Task: tune the pressure until Ir (fcc) has a Drude plasma energy of 10.74 eV, within 0.01 eV. All runs are revTPSS in VASP 6.6.1. The available settings are limited to 0, 1.5, 3 and 4.5 GPa, and the answer must be sought among these.

At 1.5 GPa the first run comes out at 10.71 eV. Too low so far. To see which direction helps, a second run at 4.5 GPa: 10.78 eV. The linear estimate says about 2.8 GPa. We ran the nearest available setting, 3 GPa, and got 10.74 eV. That meets the target: 3 GPa gives 10.74 eV, after three runs.